The aim is the pressure at which the volume per atom of CuAuHg2Si2 (F222) comes to 15.79 Å³, within 0.09 Å³. The runs use PBEsol in VASP 6.6.1. Only the settings 0, 5, 10 and 15 GPa can be computed.

A first calculation at 0 GPa returns 17.62 Å³. The value so far is too high. Since pressure lowers the volume per atom, the next run uses 5 GPa, which gives 16.88 Å³. Right direction, not far enough. The run at 10 GPa gives 16.31 Å³. Drawing a straight line through the last two points puts the target near 14.6 GPa. At 15 GPa, the nearest available setting, the value is 15.83 Å³. This matches the target within the tolerance. The search ends here, after four runs.